# Finding the biaxial strain in its plane that gives GaTlS2 (single layer) a chosen film height

For GaTlS2 (single layer), what biaxial strain in its plane gives a film height of 4.946 Å within 0.006 Å? Calculations with PBEsol, done in VASP 6.6.1, will tell us. Keep in mind that the search is limited to the settings -1, 0, +1 and +2 %, because runs can only be carried out at these.

Our first calculation is at -1 %. The result is 5.016 Å.
With the starting setting at one extreme and its result too high, the remaining options all lay in one direction. Following that direction, 0 % was run next and gave 4.980 Å.
A straight line through the last two runs reaches the target at about +0.9 %. The nearest available setting is +1 %, which gives 4.943 Å.
This meets the target within the tolerance, and the search stops here. All together, three runs were made.